This search fixes the pressure for which SiGeO4 (P321) reaches a mean nearest-neighbour distance of 1.665 Å, give or take 0.001 Å. Calculations: SevenNet-l3i5, SevenNet. The setup allows runs at 0, 3, 6 and 9 GPa and at no other settings.

We begin with 0 GPa, which yields 1.673 Å. We know that pressure usually brings the atoms closer together. With the value too high, the next setting is 6 GPa, and it returns 1.658 Å.

Drawing a straight line through the last two points puts the target near 3.2 GPa. At 3 GPa, the nearest option, we obtain 1.665 Å. That lies close enough to 1.665 Å, and the search ends after three runs.